This search covers 10 point defects in crystals that contain germanium and looks for a defect formation energy of −2.92 eV within 0.50 eV, using PBEsol as implemented in VASP for one candidate after another. For each candidate, the outward shift of the neighbours is known from earlier calculations and is given in the following table.

```
candidate   crystal structure                                             defect  mean outward shift of neighbours (Å)
Si2GeN4                  Imma                Si-on-Ge antisite, cell of 28 atoms                                  −0.1
SiGeSnN4                   Pm         Ge vacancy (site 1 of 2), cell of 27 atoms                                   0.2
LiPd2Ge               Heusler                Pd-on-Ge antisite, cell of 32 atoms                                   0.1
Si3GeO8                  Cmmm         Si vacancy (site 2 of 2), cell of 23 atoms                                   0.1
Ca2Pd3Ge                 R-3m                Pd-on-Ge antisite, cell of 24 atoms                                   0.1
HfGeSn2O8                Immm                       Sn vacancy, cell of 23 atoms                                   0.2
ZnRu2Ge                P4/mmm                Zn-on-Ge antisite, cell of 32 atoms                                   0.0
Ga4GeO8                  C2/m         Ga vacancy (6-fold site), cell of 25 atoms                                   0.2
MgGeO3                   C2/m                Ge-on-Mg antisite, cell of 30 atoms                                   0.1
Si4Ge2SnC3               P3m1  Si-on-Ge antisite (site 2 of 2), cell of 30 atoms                                   0.0
```

Among point defects in crystals that contain germanium, a larger outward shift of the neighbours mostly goes with a higher defect formation energy, according to earlier results. This tells us where to look first. Our first calculation is for the Ge-on-Mg antisite in MgGeO3: 4.42 eV. That is too high, so next we take a crystal with a smaller outward shift of the neighbours: the Zn-on-Ge antisite in ZnRu2Ge, whose outward shift of the neighbours is 0.0 Å. It gives 0.88 eV. The linear estimate says an outward shift of the neighbours of about −0.1 Å. We pick the Si-on-Ge antisite in Si2GeN4, whose outward shift of the neighbours of −0.1 Å is the closest available, and obtain −2.73 eV. That meets the target of −2.92 eV within the tolerance, and the search stops here.